Out of 12 crystals of space group Cmmm, the aim was to find one with a density of 3.1 g/cm³, allowing 0.2 g/cm³. Candidates were calculated one after another with PBE in the unnamed plane-wave code.

The mean atomic mass of each candidate was already known and was listed in the table below.

| candidate | mean atomic mass (u) |
|---|---|
| TaWC2 | 97.2 |
| Co2Si | 48.7 |
| As3O2 | 51.4 |
| AuRuCl4 | 73.3 |
| TaBiTe4 | 150.1 |
| Si2B3 | 17.7 |
| BaSi2C2 | 43.5 |
| ZrZnN | 56.9 |
| YSbI6 | 121.5 |
| Hf2Si3 | 88.2 |
| Al5P2 | 28.1 |
| Na2Ru | 49.0 |

For crystals of space group Cmmm, earlier results indicated that a higher mean atomic mass mostly went with a higher density. We used this to choose among the candidates.

1. For the first candidate, Na2Ru, the calculation gave 3.7 g/cm³.
2. Being too high, the result led to the choice of Co2Si, a crystal with a lower mean atomic mass of 48.7 u, which yielded 5.4 g/cm³.
3. Contrary to the rule of thumb, the value for Co2Si lay further from the target, which showed that mean atomic mass alone did not decide the outcome. We continued. Since the last result was too high, a candidate with a lower mean atomic mass was taken. For Si2B3 (17.7 u), 2.8 g/cm³ was obtained.
4. Treating the last two results as lying on a straight line suggested a mean atomic mass of about 21.3 u, so Al5P2, with 28.1 u, was calculated next, yielding 2.5 g/cm³.
5. The result for Al5P2 moved away from the target, against the rule of thumb, so mean atomic mass was not all that counted. The search went on. Since the value was below the target, the search moved to a higher mean atomic mass with BaSi2C2, at 43.5 u, which gave 3.2 g/cm³.

The value was close enough to 3.1 g/cm³, and the search stopped with this crystal.